Here I determine, with PET-MAD-S 1.6 calculations in UPET, the biaxial strain in the (001) plane at which Ta3WMo4N4 (P4mm) has a strain normal to the plane of -0.549 % within 0.100 %. Only the settings -1.5, -0.75, +0.75 and +1.5 % can be calculated here.

The first run, at -0.75 %, gives 0.479 %.

The last result was too high. Since a crystal that is stretched in a plane usually gets thinner across it, the target lies toward +0.75 %, and that run gave -0.484 %. With this, the search is done. The result is within the tolerance, and it took two runs.